Reaching a target volume per atom in Ni5Pd3 (Pm) by adjusting the biaxial strain in the (001) plane

Which biaxial strain in the (001) plane gives Ni5Pd3 (Pm) a volume per atom of 12.91 Å³, within 0.02 Å³? Calculations with SevenNet-0, carried out in SevenNet, settle this. The accessible settings are limited to -1.2, 0, +1.2 and +2.4 %.

A first run at 0 % gives 12.79 Å³. Because stretching a crystal usually gives it more volume, the search can respond to a value that is too low in a definite way. It continues with +1.2 %. That run gives 12.91 Å³. This meets the target of 12.91 Å³ within the tolerance. Two runs were needed in total.